Which of 9 palladium-doped crystals has a substitution energy of -1.2 eV, within 0.1 eV, is settled here by calculating the candidates one after another with MACE-MPA-0 in MACE. Values of the distance to the site's neighbours, known from earlier calculations, are collected below for all candidates.

```
candidate  crystal structure                      defect  mean distance to neighbours (Å)
KY2CuS4                 Cmcm  Pd-doped, cell of 32 atoms                           2.4701
Al2Ni3Cu3              P-4m2  Pd-doped, cell of 32 atoms                           2.6090
Pt                       fcc  Pd-doped, cell of 27 atoms                           2.8061
SrNi2Ge             P6_3/mmc  Pd-doped, cell of 32 atoms                           2.5638
Ti3Ir                  Pm-3n  Pd-doped, cell of 32 atoms                           2.8059
Al3NiCu                 P3m1  Pd-doped, cell of 45 atoms                           2.6276
LuCu5                  F-43m  Pd-doped, cell of 24 atoms                           2.9369
Fe3Ni13                P-6m2  Pd-doped, cell of 48 atoms                           2.5614
Si3N4                 P6_3/m  Pd-doped, cell of 42 atoms                           1.9646
```

Within palladium-doped crystals, earlier results show that the substitution energy is mostly lower where the distance to the site's neighbours is larger. This tendency guides the selection.

The first candidate is Pd-doped Si3N4, with a substitution energy of 8.4 eV. The result is too high, so the next candidate should have a larger distance to the site's neighbours: Pd-doped LuCu5, at 2.9369 Å, which gives -1.1 eV. The tolerance is satisfied, which identifies this crystal as the one the search was looking for.